Which of 9 crystals of three elements has a minimum direct gap of 1.15 eV, within 0.20 eV? To find out, I calculated the minimum direct gap for one candidate at a time. I used mBJ in VASP 6.6.1. The crystal structures had been relaxed with PBEsol before these calculations. For all candidates, the mean atomic mass is already available. The following table lists it.

```
candidate  structure  mean atomic mass (u)
HfGeO4          P2/c                  52.5
ScAlO3            Cm                  24.0
YNbO4           C2/c                  41.0
GaCuTe2        I-42d                  97.1
BaWO4         I4_1/a                  64.2
Ru2SiGe         P2_1                  75.7
Si3GeO8           C2                  23.7
TiSiC2        P6_3mc                  25.0
TiGeO3          P4mm                  33.7
```

We use a trend to guide the search. For crystals of three elements, earlier results link a higher mean atomic mass to a smaller minimum direct gap in most cases.

The search begins with TiSiC2. Its minimum direct gap is 1.73 eV. Since the value is too high, the search moves to a higher mean atomic mass. The next candidate is TiGeO3, with 33.7 u. It gives 3.06 eV. With TiGeO3, the search moved in the wrong direction. This goes against the rule of thumb. Other things besides the mean atomic mass must matter. The next step follows. Since the value is too high, the search moves to a higher mean atomic mass. The next candidate is HfGeO4, with 52.5 u. It gives 5.52 eV. For HfGeO4, the value went further from the target. This does not fit the rule of thumb. The mean atomic mass alone does not decide the result. I continued the search. Since the value is too high, the search moves to a higher mean atomic mass. The next candidate is GaCuTe2, with 97.1 u. It gives 1.13 eV. This crystal meets the target. No further candidates need to be checked.